### Setting the minimum direct gap of Li2Zn2AsP (R3m) by biaxial strain in the (0001) plane

Which biaxial strain in the (0001) plane gives Li2Zn2AsP (R3m) a minimum direct gap of 0.87 eV? A deviation of up to 0.02 eV is accepted. The minimum direct gap is calculated with PBE+D4 in VASP. The geometries come from an earlier relaxation with PBE. Calculations can be done for 0, +1.2, +2.4 and +3.6 % and for no other setting.

The first run, at 0 %, gives 0.93 eV. The result is too high, and the first run sat at the edge of the range. So only one direction is left. Running +2.4 % gives 0.73 eV. A straight line through the last two results points to +0.7 %. The nearest setting we can use is +1.2 %. It gives 0.86 eV. The target is 0.87 eV, and this result lies within the tolerance. We stop here.